Goal: find the strain along [11-20] under uniaxial stress at which SrLi2HfGe2 (P-62m) has a mean nearest-neighbour distance of 2.716 Å, within 0.002 Å. We use PET-MAD-S 1.6+D3(BJ) calculations in UPET 0.3.1. The data set covers -3.6, -2.4, -1.2 and 0 % and no other settings.

Run 1 is at 0 %. The result is 2.736 Å. The current value is too high. The next setting is -2.4 %, because stretching a crystal usually moves its atoms apart. The result is 2.715 Å. This matches the target of 2.716 Å within the tolerance. The search stops after two runs. The runs can be interpolated. This puts exactly 2.716 Å at about -2.29 %.